**Finding the biaxial strain in the (001) plane that gives La2WO6 (I-42m) a chosen in-plane stress**

The question here is which biaxial strain in the (001) plane sets the in-plane stress of La2WO6 (I-42m) to 1.2 GPa, within 0.2 GPa, and we answer it with PBE calculations in SIESTA 5.4.2. Only the settings -2, -1, +1 and +2 % are open to calculation.

Our first run uses +2 % and returns 2.2 GPa. The value so far is too high. Since more stretching needs more tensile stress, the next run moves to −1 %, which gives −1.2 GPa. A linear estimate from the last two runs places the target near +1.1 %. We run at +1 %, the closest setting available, and obtain 1.2 GPa. This is close enough to the target of 1.2 GPa, which ends the search after three runs.